Screening crystals that contain tantalum by formation energy

The question here is which of 11 crystals that contain tantalum has a formation energy of -2.70 eV/atom, within 0.10 eV/atom. The formation energy is calculated one candidate at a time with r2SCAN in GPAW 26.7.0.

The following table gives the mean atomic mass of all candidates, which is known beforehand.

```
candidate,mean atomic mass (u)
TaNb2N3 (Cm),68.13
LaTa2AlSe8 (C2),96.63
Ta3V3C2N (P3),81.52
Ta2Nb4C3 (P-3m1),85.51
Ta2NbAl2W3 (C2),132.54
HfTiTaRuO8 (P-1),53.03
TaNb5 (F-43m),107.58
TiTaNb2O8 (Pmmm),45.22
K2TaBr6 (Fm-3m),82.06
TaSi5C6 (P3m1),32.79
TaAlPb2O6 (Pmm2),71.83
```

Previous results for crystals that contain tantalum indicate that the formation energy is mostly higher where the mean atomic mass is higher. This relation guided the search.

1. For the first candidate, TiTaNb2O8, the calculated formation energy is -2.92 eV/atom.
2. This is too low, so the next candidate has a higher mean atomic mass: HfTiTaRuO8, with 53.03 u. It gives -2.82 eV/atom.
3. A straight line through the two latest results points to a mean atomic mass near 62.40 u. The remaining candidate closest to this is TaNb2N3 (68.13 u). The calculation yields -1.34 eV/atom.

Taking the results so far together with the rule that guided the search, the crystal we were looking for should have a mean atomic mass between 53.03 u and 68.13 u. None of the remaining candidates falls in that range, so the search ends here without a match. The closest result was that of HfTiTaRuO8, at -2.82 eV/atom.